This search goes through 8 crystals that contain tungsten to find one with an effective electron mass of 0.515 mₑ, within 0.006 mₑ. Candidates are calculated one by one with r2SCAN+rVV10, using VASP. The crystal structures were relaxed beforehand with a different method, r2SCAN+D3(BJ). The following table gives the band gap of the candidates, taken from earlier calculations.

| candidate | band gap (eV) |
|---|---|
| WMo3Se4S4 (P3m1) | 0.6 |
| WMo3Se2S6 (Pmm2) | 0.9 |
| WMo3S8 (Cm) | 1.0 |
| WAsBr (P6_3mc) | 0.8 |
| WMo3Te2S6 (Imm2) | 0.4 |
| WSe3 (P4/ncc) | 0.6 |
| WMoSe2S2 (Cm) | 1.0 |
| WS2 (P6_3/mmc) | 1.1 |

To decide which candidate to try, we use what is known about crystals that contain tungsten. Earlier results show that those with a larger band gap mostly have a larger effective electron mass.

First, WS2 is calculated. The result is an effective electron mass of 0.527 mₑ. This is too high, so the next candidate should have a smaller band gap. We take WMo3S8, whose band gap is 1.0 eV. It gives 0.728 mₑ. For WMo3S8, the value went the wrong way, contrary to the rule of thumb. This shows that the band gap is not the only factor. We continue. To lower the result, we choose a smaller band gap. The candidate WMo3Se4S4 (0.6 eV) gives 0.586 mₑ. From the last two results, a straight line points to a band gap near 0.4 eV. WMo3Te2S6 is nearest among those left, with 0.4 eV, and gives 0.511 mₑ. The result lies within the tolerance around the target, which makes this crystal the answer to the search.